The volume per atom of Cu2O (Pn-3m) depends on the pressure. We look for the setting that gives 12.80 Å³, within 0.04 Å³. Each run uses SevenNet-l3i5 in SevenNet 0.13.0. Only a fixed set of settings is available: 0, 2, 4 and 6 GPa.

The first run, at 0 GPa, gives 13.07 Å³. Our current result is too high. Because pressure lowers the volume per atom, we choose 2 GPa next. That run gives 12.82 Å³. That is close enough to 12.80 Å³, and we stop here after two runs.